The question was at which pressure the minimum direct gap of CSO (R3m) came to 8.302 eV, within 0.040 eV. This was answered by G0W0@r2SCAN calculations in VASP. Structures used here came from an earlier relaxation with HSE06+D3. Runs were possible only at 0, 0.5, 1 and 2 GPa.

The first run, at 1 GPa, gave 8.640 eV.

Since the value was too high and one run gave no direction, the next run was placed at 0 GPa. Result: 9.090 eV.

From a straight line through the last two points, the target lay at about 1.75 GPa. At 2 GPa, the nearest available setting, the result was 8.301 eV.

That met the target within the tolerance. The search was closed after three runs.